Using the unnamed code with PBEsol, we search for the pressure at which the Fermi velocity of TaNbC2 (R-3m) comes to 7.789 ×10⁵ m/s within 0.006 ×10⁵ m/s. We can run calculations at 0, 1.5, 3 and 6 GPa, and at no other settings.

At 0 GPa, the starting point, the result is 7.664 ×10⁵ m/s. With the first run already at an end of the range and its value too low, there was just one direction left to go. Moving that way to 1.5 GPa gave 7.696 ×10⁵ m/s.

A linear estimate through the two most recent results points to about 5.9 GPa. At 6 GPa, the nearest setting available, we get 7.788 ×10⁵ m/s. This run meets the target. At 6 GPa we obtain 7.788 ×10⁵ m/s, and the search ends after three runs.

For reference, every run described above is collected in the following table, in the order it was carried out.

```
pressure (GPa)  mean Fermi velocity (×10⁵ m/s)
0                                        7.664
1.5                                      7.696
6                                        7.788
```